**Picking one of the films with (110) faces by its ionisation energy**

The question was which of 11 films with (110) faces had an ionisation energy of 6.6 eV, within 0.1 eV. I calculated the ionisation energy for one candidate at a time with PBEsol in Quantum ESPRESSO. Values of band gap for all candidates were available from earlier calculations, as follows:

```
candidate     crystal structure             film  band gap (eV)
CdTe(110)           zinc blende           18.4 Å            1.1
LiCl(110)             rock salt           16.1 Å            5.2
SiGe(110)           zinc blende  3.9 Å, H-capped            2.1
Rb2ICl(110)              P4/mmm            5.8 Å            3.8
GeS2(110)                 I-42d            9.8 Å            2.0
C(110)                  diamond  3.8 Å, H-capped            2.8
InCuSe2(110)              I-42d            6.1 Å            0.6
Pb2TeSe(110)             Pmc2_1           12.7 Å            0.6
Mg2Sn(110)         antifluorite            9.5 Å            0.3
BaLi4P2(110)           I4_1/amd            6.6 Å            1.1
GaAgTe2(110)              I-42d           11.1 Å            1.2
```

Earlier results for films with (110) faces showed that those with a larger band gap mostly had a higher ionisation energy, so I used that to guide the choice. First I calculated Rb2ICl(110). Its ionisation energy was 5.4 eV. Since the value was too low, I went for LiCl(110), with a larger band gap of 5.2 eV. It came out at 6.7 eV. That matched the target of 6.6 eV within the tolerance, which made this crystal the answer.